## Finding the biaxial strain in the (0001) plane at which SnSb2Te4 (R-3m) reaches a target mean nearest-neighbour distance

The aim is to find the biaxial strain in the (0001) plane at which SnSb2Te4 (R-3m) has a mean nearest-neighbour distance of 3.0673 Å, within 0.0030 Å. Each run is an r2SCAN+rVV10 calculation in the unnamed plane-wave code. Calculations are limited to -2.4, -1.2, 0, +1.2 and +2.4 %.

Starting at 0 % gives 3.0548 Å. The search moves to +1.2 %, because the value is too low and stretching a crystal usually moves its atoms apart. At +1.2 % the result is 3.0679 Å.

This matches the target within tolerance. Two runs in total. An interpolation between the runs gives about +1.15 % for exactly 3.0673 Å.